From 11 crystals that contain sulfur, a crystal with a maximum zone-centre phonon frequency without LO shift of 788.4 cm⁻¹, within 10.0 cm⁻¹, was sought. Each candidate was calculated individually with SevenNet-l3i5 in SevenNet. The mean nearest-neighbour distance of each candidate, known from earlier calculations, is listed below.

| candidate | mean nearest-neighbour distance (Å) |
|---|---|
| NiMo6S8 (R-3) | 2.357 |
| Na2Sb2S3O3 (R3) | 2.224 |
| Zn6TeS5 (P3m1) | 2.375 |
| GeSnS2 (P4/mmm) | 2.831 |
| MgHg2S3 (P3m1) | 2.534 |
| LiSiBS4 (I-4) | 2.046 |
| Ga2TeSeS (Cc) | 2.416 |
| AlInS3 (P6_3/mmc) | 2.445 |
| MgZnCd2S4 (P3m1) | 2.456 |
| CdCS3 (R-3c) | 1.924 |
| AlInCu2S4 (P-3m1) | 2.239 |

Earlier results for crystals that contain sulfur showed that those with a larger mean nearest-neighbour distance mostly had a lower maximum zone-centre phonon frequency without LO shift. This guided the choice of candidates.

1. Starting with MgHg2S3, we obtained 324.6 cm⁻¹.
2. The value was below the target. A crystal with a smaller mean nearest-neighbour distance, CdCS3 at 1.924 Å, was calculated next and yielded 781.6 cm⁻¹.

This matched the target of 788.4 cm⁻¹ within the tolerance, so this crystal was the one being looked for.